Calculations with PBEsol, performed in VASP, are used to determine the strain along [001] under uniaxial stress at which SiGe2SnO8 (C2/m) attains a transverse strain of -0.33 %, to within 0.03 %. The set of settings at which calculations were possible is limited to -1, -0.5, +0.5 and +1 %.

The search begins at -1 %, where the value obtained is 0.34 %. The search has so far produced a value that is too high. As a crystal that is stretched in one direction usually shrinks across it, the next run is made at -0.5 %, which returns 0.18 %.

A straight line through the last two results reaches the target at about +1.09 %. The nearest available setting is +1 %, which gives -0.33 %. Since this agrees with the target of -0.33 % to within the tolerance, the search concludes after three runs.